The search covers 13 silver-doped crystals, with the aim of finding a change in volume per atom of 1.70 % (tolerance 0.20 %). Candidates were calculated one after another with MACE-MPA-0 in MACE 0.3.16. The table below lists the distance to the site's neighbours of each candidate as known from earlier calculations.

```
candidate,crystal structure,defect,mean distance to neighbours (Å)
ZnTe,wurtzite,"Ag-doped, cell of 36 atoms",2.782
MgZn2O3,P31m,"Ag-doped, cell of 36 atoms",2.281
MnSe,NiAs type,"Ag-doped, cell of 36 atoms",2.820
Pt2Si,P31m,"Ag-doped, cell of 27 atoms",2.878
ZnGeN2,Pna2_1,"Ag-doped, cell of 32 atoms",2.241
MgMoO4,C2/m,"Ag-doped, cell of 24 atoms",2.307
SrCu2O2,I4_1/amd,"Ag-doped, cell of 30 atoms",2.830
Hf2CuAuSi4,P-4m2,"Ag-doped, cell of 32 atoms",2.681
Cu5Au2Pd,P4/mmm,"Ag-doped, cell of 32 atoms",2.723
MgNi4O8,R-3m,"Ag-doped, cell of 26 atoms",2.110
AlCu,C2/m,"Ag-doped, cell of 30 atoms",2.682
Re2C,P6_3/mmc,"Ag-doped, cell of 24 atoms",2.327
CdSiAs2,I-42d,"Ag-doped, cell of 32 atoms",2.594
```

The choice of candidates relied on earlier results for silver-doped crystals, in which the change in volume per atom is mostly smaller where the distance to the site's neighbours is larger.

For Ag-doped MgMoO4, the first candidate, the calculated change in volume per atom is 4.40 %. Too high. Moving to a larger distance to the site's neighbours, the next candidate is Ag-doped ZnTe (2.782 Å), which yields 1.09 %. Connecting the last two results by a straight line gives a distance to the site's neighbours of about 2.694 Å for the target. The next candidate, Ag-doped AlCu (2.682 Å), gives 1.78 %. The result matches the target of 1.70 % within the tolerance, so this is the crystal sought.